The question is which biaxial strain in the (001) plane gives SiGe3 (P-4m2) a mean nearest-neighbour distance of 2.388 Å, allowing a deviation of 0.001 Å. I answer it with the unnamed plane-wave code, at the PBEsol level. I can only run calculations at the following settings: -3, -2, -1 and 0 %.

The first run, at 0 %, gives 2.417 Å. Because stretching a crystal usually moves its atoms apart, a value that is too high tells me which side to search. I choose -2 % and obtain 2.398 Å. The linear estimate through the last two points is -3.1 %. Taking the nearest available setting, -3 %, I obtain 2.388 Å. The result falls inside the tolerance, and I stop the search at this point.